My aim in this section is to find the share of B replaced by Al at which BP (wurtzite) attains a lattice parameter a of 3.8259 Å, to within 0.0300 Å. The calculations were done with LDA, using GPAW. The available data are limited to the settings 0, 33.3, 50, 83.3 and 100 %.

A first calculation at 50 % yields 3.5044 Å. That is too low, but from one point alone I cannot tell which direction raises it. I therefore tried 100 % and obtained 3.8370 Å.

That is close enough to 3.8259 Å, and the search is complete. If I interpolate between the runs, the value 3.8259 Å itself corresponds to about 98.3 %.